We want the biaxial strain in the (001) plane at which MnAlCo2 (Heusler) has a magnetocrystalline anisotropy per volume of -0.222 MJ/m³, within 0.040 MJ/m³. To find it, runs are made with PBEsol in GPAW. Calculations can be run only at the following settings: -1.5, -0.75, 0, +0.75 and +1.5 %.

The search starts at -0.75 %. The result there is 0.215 MJ/m³. This is above the target. With only one result, the direction is not yet known, so a second run at 0 % is needed. It yields 0.000 MJ/m³.

A linear estimate from the last two runs puts the target at roughly +0.77 %. We therefore run at +0.75 %, the closest available setting, and obtain -0.220 MJ/m³. This is within the tolerance of the target, and the search is complete.